At what biaxial strain in the (0001) plane does AlInP2 (P3m1) reach an elastic constant C11 of 133.85 GPa, within 2.00 GPa? Calculations with PBEsol in Quantum ESPRESSO 7.5 can answer that, as follows. Of all the settings one might want, only -4.5, -3, -1.5 and 0 % can actually be computed.

A first run at 0 % comes out at 128.75 GPa.

At an end of the range, the first value was too low. There is nothing further out to try, so the search steps inward to -1.5 %, where the value is 136.81 GPa. The neighbouring settings -1.5 % and 0 % give results on either side of 133.85 GPa, but both miss the tolerance, and there is nothing in between to try. The better of the two is -1.5 %, with 136.81 GPa. Linear interpolation between them suggests the target would be reached at about -0.9 %.